# Finding the biaxial strain in the (001) plane that gives AlTlH4 (I4/mcm) the wanted mean nearest-neighbour distance

At which biaxial strain in the (001) plane does the mean nearest-neighbour distance of AlTlH4 (I4/mcm) reach 1.9011 Å, within 0.0005 Å? I ran CHGNet 0.3.0 calculations in the chgnet package to find out. The settings we could run are 0, +1.5, +3 and +4.5 %. Nothing in between was computed.

First run at 0 %: 1.8972 Å.

Stretching a crystal usually moves its atoms apart. Given that the value is too low, +1.5 % is the sensible next setting, and it gives 1.9009 Å. That meets the target of 1.9011 Å within the tolerance. The search is finished.